**Finding the biaxial strain in the (0001) plane that gives CuAuSn2 (P-3m1) the mean nearest-neighbour distance we want**

The question here is simple: which biaxial strain in the (0001) plane gives CuAuSn2 (P-3m1) a mean nearest-neighbour distance of 2.6709 Å, to within 0.0008 Å? We answer it step by step with PBEsol calculations in GPAW. Only the following settings are available for the runs: -1.5, 0, +1.5 and +3 %.

We begin at +1.5 %, which gives 2.6662 Å. So far the value is too low. Since stretching a crystal usually moves its atoms apart, the next setting to try is +3 %, which gives 2.6708 Å. This is near enough to 2.6709 Å, so we stop after two runs.